The aim was to find, among 13 crystals that contain barium, a crystal whose band gap equals 2.5 eV to within 0.2 eV. Each candidate was calculated in turn using HSEsol in the unnamed plane-wave code. The geometries were taken from earlier relaxations performed with r2SCAN.

For each candidate the mean atomic mass is already available, and the values are listed below.

```
candidate           mean atomic mass (u)
BaZr2PbO6 (I-42m)                   62.3
BaSrTiPbO6 (Pmm2)                   57.6
BaHfAl2O6 (P4/mmm)                  46.6
BaAgAs (P6_3/mmc)                  106.7
BaSrZrTiO6 (Pmm2)                   46.0
BaPt4Si4 (I4/m)                    114.4
Ba2ZrRuO6 (P4/mmm)                  56.3
Ba6Ni5O15 (R32)                     52.2
Ba2HfPbO6 (P4/mmm)                  75.6
BaSrHfSnO6 (F-43m)                  61.8
BaSrZr2O6 (Pmm2)                    50.3
Ba2GaOsO6 (Fm-3m)                   63.1
Ba2TiPbO6 (Amm2)                    62.6
```

In previous work on crystals that contain barium, crystals with a higher mean atomic mass were found for the most part to have a smaller band gap. This observation informed the order in which candidates were examined.

1. The initial candidate was Ba2ZrRuO6, whose band gap came out at 0.0 eV.
2. With the result below the target, the search moved to BaHfAl2O6, whose mean atomic mass is lower at 46.6 u, and obtained 3.4 eV.
3. A linear estimate based on the two latest results puts the target near a mean atomic mass of 49.2 u. The nearest remaining candidate is BaSrZr2O6, with 50.3 u, which yielded 4.7 eV.
4. Against expectation, BaSrZr2O6 took the value further from the target. The mean atomic mass therefore does not determine the outcome on its own, and the search proceeded. To lower the value, a candidate with a higher mean atomic mass was selected. Ba6Ni5O15, with 52.2 u, gave 2.4 eV.

This crystal thus satisfies the target of 2.5 eV and concludes the search.